At which biaxial strain in the (001) plane does the strain normal to the plane of Cu3AuSn4 (C2) reach 0.930 %, within 0.100 %? We answer this with r2SCAN calculations in the unnamed plane-wave code. The calculations can be set up for the following settings and no others: -1, -0.5, +0.5 and +1 %.

At +0.5 %, the first calculation yields -0.488 %. The value so far is too low. Since a crystal that is stretched in a plane usually gets thinner across it, the next run uses -0.5 %. It gives 0.474 %.

Fitting a straight line to the last two results puts the target near -0.97 %. The run at -1 %, the nearest setting, gives 0.967 %. This falls within the tolerance. The search is complete after three runs.